Calculations with SevenNet-0, performed in SevenNet, are used to locate the biaxial strain in its plane at which MnBi2Te4 (single layer) has a mean nearest-neighbour distance of 3.0084 Å, within 0.0010 Å. Calculations are available only at the following settings: -0.8, 0, +0.8 and +1.6 %.

The search begins at −0.8 %, where the result is 2.9947 Å.

It is well established that stretching a crystal usually moves its atoms apart. As the current result was too low, the setting 0 % was the sensible next choice, and it returned 3.0016 Å.

A straight line through the previous two results meets the target at approximately +0.79 %. Running at the nearest available setting, +0.8 %, gives 3.0085 Å.

That is close enough to the target of 3.0084 Å, so the search stops after three runs.